Which share of S replaced by As gives Cs2S3 (Cmc2_1) a maximum gap near the Fermi level of 0.532 eV, within 0.004 eV? Calculations with PBEsol in GPAW 26.7.0 settle this. We pick the answer from 0, 5.56, 8.33 and 16.67 %, because those are the only settings we can run.

The first run, at 5.56 %, gives 0.571 eV.
Since the value is too high and one point gives no direction, we add a run at 8.33 %, which yields 0.542 eV.
The direction is right but the step falls short. A run at 16.67 % gives 0.523 eV.
We find no setting that hits 0.532 eV. The results for 8.33 % and 16.67 % sit on either side of it, both outside the tolerance. Of the two, 16.67 % is closer, with 0.523 eV. A straight line through both results crosses 0.532 eV near 12.7 %.